**How to screen crystals of space group Pm-3m for a target longitudinal speed of sound**

Using PET-OMAD-S in UPET, we will calculate the longitudinal speed of sound of 8 crystals of space group Pm-3m one by one until we find one at 4.182 km/s, allowing a deviation of 0.070 km/s. The table below collects the mean nearest-neighbour distance for all candidates, known from earlier calculations.

```
candidate	mean nearest-neighbour distance (Å)
La4SbP3	3.065
Cd3PbS4	2.766
Sc3PbS4	2.685
BaB6	1.938
K4H3Cl	2.957
K8Se3S	3.233
CsK3Br4	3.386
Y3SnC	2.616
```

Here a trend helps: among crystals of space group Pm-3m, a larger mean nearest-neighbour distance mostly goes with a lower longitudinal speed of sound, according to earlier results. This guides which candidate to try next.

To start, we calculate CsK3Br4 and obtain 2.720 km/s. That falls short, so the next candidate is La4SbP3, with a smaller mean nearest-neighbour distance of 3.065 Å. Its result is 4.222 km/s. This is the crystal we were looking for, so the search is finished.